Task: among 14 crystals that contain aluminium, find one with an effective hole mass of 0.283 mₑ, within 0.070 mₑ. Each candidate is calculated in turn with PBE in Quantum ESPRESSO.

Earlier calculations provide the band gap. The table shows it for each candidate.

| candidate | band gap (eV) |
|---|---|
| Ba2NbAlO6 (Fm-3m) | 3.02 |
| TaAlPb2O6 (Pmm2) | 1.64 |
| AlGa2As3 (I-4m2) | 0.63 |
| YAl2GaO6 (R3) | 4.15 |
| Al2CuAgS4 (I-4) | 1.56 |
| AlGa3In2N6 (P3m1) | 0.53 |
| Al4N3F3 (C2) | 2.87 |
| MgAl4CdO8 (F-43m) | 3.49 |
| AlIn4P5 (I-4) | 0.92 |
| Sc2Al2InN5 (C2/m) | 1.22 |
| Al7Sb3AsP3 (P1) | 1.23 |
| Al3Ga3AsP5 (Pmm2) | 1.42 |
| AlInS3 (R32) | 1.27 |
| ScAlBr4Cl2 (P-1) | 2.14 |

Earlier results for crystals that contain aluminium show that a larger band gap mostly goes with a larger effective hole mass. We use this to choose.

First candidate: AlGa2As3. Result: 0.104 mₑ.

The result is below the target. We pick a crystal with a larger band gap. This is AlIn4P5, at 0.92 eV. It gives 0.171 mₑ.

Linear estimate for the band gap: about 1.40 eV. Nearest remaining candidate: Al3Ga3AsP5, with 1.42 eV. Result: 0.271 mₑ.

This crystal matches the target. The search ends.